At which pressure does the lattice parameter c of Si6GeSn (P-42m) come to 5.615 Å, to within 0.002 Å? This is answered here by PBE calculations using the unnamed code. Calculations are available only at the settings 0, 0.5, 1, 1.5 and 2 GPa.

The search is begun at 0 GPa, where 5.653 Å is found. So far the value is too high. It is known that pressure usually shortens the lattice parameters, and the search is therefore moved to 0.5 GPa, where 5.641 Å results. On a straight line through the last two results the target lies near 1.58 GPa. This is approximated by 1.5 GPa, which gives 5.616 Å. Agreement with the target within the tolerance is reached, and the search is closed, three runs having been made.